Screening crystals of three elements by minimum direct gap

Among 14 crystals of three elements, the target is a minimum direct gap of 0.9 eV to within 0.1 eV. Calculations use B3LYP in PySCF and treat one candidate at a time. Lattice parameters and atomic positions were fixed at the values from a PBE+D3(BJ) relaxation.

Already available is the mean atomic mass of every candidate, as shown below.

```
candidate  structure  mean atomic mass (u)
HfSeS           P2/m                    97
Hf2Se3S         P3m1                   104
Zr2Se3S         P3m1                    75
Mo2TeS3         P3m1                    69
MoTeSe           R3m                   101
CuBiCl4         C2/m                    69
AgBiCl4         C2/m                    76
Al2TeSe          R3m                    65
SnSeS           P2/m                    77
AlAuCl4         C2/m                    61
GePbAs2          R3m                   107
Cd2AsI          P3m1                   107
In2TeSe          R3m                   109
WMoSe4         P-6m2                    99
```

Earlier results for crystals of three elements show that those with a higher mean atomic mass mostly have a smaller minimum direct gap. This guides the choice of candidates.

We start with AgBiCl4: 2.9 eV.

Above target, so the search moves to In2TeSe, with a higher mean atomic mass (109 u), and obtains 0.9 eV.

This crystal meets the target of 0.9 eV, and the search stops here.